### Tuning the uniaxial stress of Al3InAs4 (Cm) by strain along [001] under uniaxial stress

Problem: for Al3InAs4 (Cm), which strain along [001] under uniaxial stress brings the uniaxial stress to -0.940 GPa within 0.200 GPa? Each trial is a PBEsol calculation in VASP. The available settings are limited to -2, -1, +1 and +2 %.

At +2 %, the first run gives 1.894 GPa.
With the value too high and given that more stretching needs more tensile stress, the search moves to -1 %. Result: -0.941 GPa.
This lies within the tolerance, so the search ends after two runs.